The task is to find, among 13 crystals that contain rhodium, a crystal whose maximum zone-centre phonon frequency without LO shift is 202 cm⁻¹ within 10 cm⁻¹. Each candidate is calculated in turn with PBEsol, using VASP.

We start from the following table, which gives the known mean atomic mass of each candidate.

| candidate | structure | mean atomic mass (u) |
|---|---|---|
| YRh2Si2 | I4/mmm | 70.2 |
| Al3RhIr2 | P4/mmm | 94.7 |
| AlCuRh2 | Pmm2 | 74.1 |
| Al3Rh2Ru | P4/mmm | 64.6 |
| TaAl2Rh | P4/mmm | 84.5 |
| CoRh | CsCl type | 80.9 |
| RhIrO4 | Cmmm | 59.9 |
| AlFePdRh | Pmmm | 73.0 |
| RhBi | NiAs type | 155.9 |
| Al2CuRh | P2/m | 55.1 |
| NaTl2RhF6 | Fm-3m | 64.9 |
| NiRh2 | P-3m1 | 88.2 |
| ScRh3C | Pm-3m | 73.1 |

In earlier results for crystals that contain rhodium, those with a higher mean atomic mass have mostly had a lower maximum zone-centre phonon frequency without LO shift, so we choose candidates with this in mind.

The search opens with RhIrO4, which gives 758 cm⁻¹. Since the value is too high, we choose RhBi, with a higher mean atomic mass of 155.9 u, and obtain 204 cm⁻¹. So this is the crystal we were seeking, and no further candidates need be examined.